The task is to identify which of 10 films with (010) faces has a minimum direct gap within 0.08 eV of 2.22 eV, calculating the minimum direct gap with r2SCAN in the unnamed plane-wave code for one candidate at a time. The table below lists the mean nearest-neighbour distance of every candidate, taken from earlier calculations.

```
candidate        crystal structure                     film  mean nearest-neighbour distance (Å)
YSc2In2N5(010)                Imm2                    9.2 Å                                 2.26
NbGaO4(010)                   Cmmm                   10.0 Å                                 1.95
BaSe2(010)                    C2/c                    7.2 Å                                 2.68
AlGaInAs3(010)                   –  10 Å, As at the surface                                 2.49
SiO2(010)                   Pna2_1                   10.7 Å                                 1.59
Cd4PbS5(010)                  C2/m                    5.8 Å                                 2.66
ZnCd2Hg2S5(010)                 Cm                    6.1 Å                                 2.41
ZrO2(010)                   P2_1/c                    5.2 Å                                 1.98
NbAlO4(010)                   Pbcn                   16.9 Å                                 1.85
Lu2Se3(010)                   Immm                    5.5 Å                                 2.70
```

Earlier results show a trend for films with (010) faces. Those whose mean nearest-neighbour distance is larger mostly have a smaller minimum direct gap, and this guides the selection. The first candidate is BaSe2(010), with a minimum direct gap of 1.04 eV. Since the value is below the target, the next candidate has a smaller mean nearest-neighbour distance: YSc2In2N5(010) at 2.26 Å, giving 1.39 eV. The result falls short of the target. Moving to a smaller mean nearest-neighbour distance, we take ZrO2(010) (1.98 Å), which gives 2.66 eV. After three runs, the search ends without a match. The results and the guiding rule place the required mean nearest-neighbour distance between 1.98 Å and 2.26 Å, but no untried candidate falls in that interval. The nearest value came from ZrO2(010), with 2.66 eV.